We look for the share of In replaced by Sn that brings the lattice parameter c of In2SbP (P-4m2) to 6.2634 Å, to within 0.0020 Å, with PET-MAD-S 1.6 calculations run in UPET. Runs can be done only at 0, 6.25, 12.5 and 25 %.

The first run, at 6.25 %, gives 6.2699 Å.

That is too high, and one run does not show which way to go, so a second run follows at 25 %: 6.2436 Å.

From a straight line through the last two points, the target lies at about 10.9 %. At 12.5 %, the nearest available setting, the run gives 6.2648 Å.

That meets the target 6.2634 Å within the tolerance. Search complete after three runs.